# Finding the pressure that gives LiF (rock salt) the wanted Poisson's ratio

We want the pressure at which LiF (rock salt) has a Poisson's ratio of 0.235, give or take 0.002. I used PBEsol in VASP to find it. At the moment the only settings I can compute are 0, 5, 10, 15 and 20 GPa.

At 5 GPa, the first result is 0.224. This is too low. I needed a second point to see the direction. At 15 GPa I get 0.245. A straight line through the last two runs reaches the target at about 10.2 GPa. The nearest available setting is 10 GPa, which gives 0.235. That is within the tolerance, so the search stops here.